# Identifying a crystal with a given effective hole mass among crystals that contain antimony

Using PBE in CP2K 2026.2, we calculated the effective hole mass for one candidate at a time in order to find which of 10 crystals that contain antimony reaches 0.20 mₑ within 0.03 mₑ. The crystal structures used in these calculations had previously been relaxed with r2SCAN. Values of minimum direct gap for each candidate, taken from earlier calculations, are listed below.

| candidate | minimum direct gap (eV) |
|---|---|
| AlGaSb4N6 (Cm) | 1.113 |
| GaAlSb2 (Cm) | 0.587 |
| Al2GaSb3 (Imm2) | 0.904 |
| AgSbSeS (R3m) | 0.943 |
| BiSbO4 (Cmmm) | 1.858 |
| Y2Mg3Sb4 (P-43m) | 1.419 |
| KSbS2 (C2/c) | 1.675 |
| Al3Ga3Sb4As2 (Cm) | 0.427 |
| Al4Sb3As (Amm2) | 0.481 |
| TlSbO3 (R-3) | 2.492 |

Among crystals that contain antimony, earlier results show that a larger minimum direct gap generally goes with a larger effective hole mass. This trend guided the choice of candidates.

The first candidate, Al2GaSb3, gave an effective hole mass of 0.13 mₑ. To raise the value, a candidate with a larger minimum direct gap was selected. AgSbSeS, with 0.943 eV, gave 0.18 mₑ. This crystal thus satisfies the target of 0.20 mₑ and concludes the search.